Using SevenNet-l3i5 in SevenNet 0.13.0, I calculated the transverse speed of sound for one candidate at a time, to find which of 11 crystals of space group R3m reaches 1.3 km/s within 0.1 km/s.

The table below lists the mean nearest-neighbour distance of each candidate, as known from earlier calculations.

| candidate | mean nearest-neighbour distance (Å) |
|---|---|
| Y2Sc2AlN5 | 2.278 |
| MgZn3Se2S2 | 2.414 |
| Al2GaIn2P5 | 2.411 |
| Y2Sc2GaN5 | 2.303 |
| MgSc2O4 | 2.035 |
| Y2Sc2InN5 | 2.349 |
| Lu3GaInN5 | 2.314 |
| HfMoCN | 2.204 |
| AlGaIn2Sb4 | 2.754 |
| Mg5Te4S | 2.707 |
| Hg5Te4S | 2.794 |

Among crystals of space group R3m, a larger mean nearest-neighbour distance has mostly gone together with a lower transverse speed of sound in earlier results, and this guided the search. I began with Y2Sc2InN5, whose transverse speed of sound came out as 4.2 km/s. As the value was too high, I moved to Hg5Te4S, whose mean nearest-neighbour distance of 2.794 Å is larger. It gave 1.3 km/s. The search can stop here, as this crystal matches the target value, 1.3 km/s.